We want the strain along [010] under uniaxial stress at which BiSI (Pnma) has a band gap of 1.671 eV. A deviation of up to 0.008 eV is acceptable. The calculations use PBE+D3 in PySCF 2.15.1. The crystal structures were relaxed beforehand with PBE+D3(BJ). Runs are possible only at the settings -1.5, 0, +1.5 and +3 %.

The first run is at 0 %. It gives 1.649 eV. The value falls short of the target. We do not yet know the direction of change, so a second run is made at +3 %. The result is 1.517 eV. The last step went the wrong way. We therefore try -1.5 %, on the other side. This gives 1.675 eV. This is within the tolerance. The search ends here. The exact target of 1.671 eV would correspond, by interpolation, to about -1.27 %.